Among 13 crystals that contain germanium, one with a minimum direct gap of 0.984 eV, within 0.200 eV, is sought. Calculations with HSE06 in VASP are run one candidate at a time.

We start from known values of the volume per atom. Earlier calculations give them for all candidates, as listed below.

| candidate | structure | volume per atom (Å³) |
|---|---|---|
| Si3Ge3N8 | C2 | 10.3 |
| Ba6GeO8 | Fm-3m | 20.0 |
| Ge3PbTe4 | R3m | 30.4 |
| Si7Ge | Pmm2 | 20.3 |
| CdCu2GeSe4 | I-4 | 23.5 |
| Mg2TiGeO6 | C2/m | 9.4 |
| MgBe3Ge4P8 | C2 | 18.5 |
| Nb2Co2SiGe | P-4m2 | 14.6 |
| GeS2 | P3_121 | 23.4 |
| BaGeF6 | R-3m | 14.1 |
| SiGeO4 | I-4 | 15.8 |
| MgCu2GeSe2S2 | C2 | 21.1 |
| SiGe5N8 | Pm | 11.9 |

We choose candidates using a trend in earlier results for crystals that contain germanium. In these, the minimum direct gap is mostly smaller when the volume per atom is larger.

For Si3Ge3N8, the first candidate, the calculated minimum direct gap is 4.813 eV. This is too high, so the next candidate has a larger volume per atom: Si7Ge, with 20.3 Å³. It gives 1.286 eV. The last two results, on a straight line, put the target near 21.2 Å³ in volume per atom. The nearest remaining candidate, MgCu2GeSe2S2 (21.1 Å³), gives 1.712 eV. The result for MgCu2GeSe2S2 moved away from the target, against the rule of thumb. So the volume per atom is not all that counts. The search goes on. Since the value is too high, we move to a larger volume per atom. The candidate is GeS2 (23.4 Å³), which gives 3.157 eV. GeS2 does not follow the rule of thumb. Its result lies further from the target, which shows that the volume per atom is not all that counts. The search continues. Since the value is too high, we move to a larger volume per atom. The candidate is Ge3PbTe4 (30.4 Å³), which gives 1.062 eV. The result is close enough to the target of 0.984 eV. This crystal is the answer, found after five runs.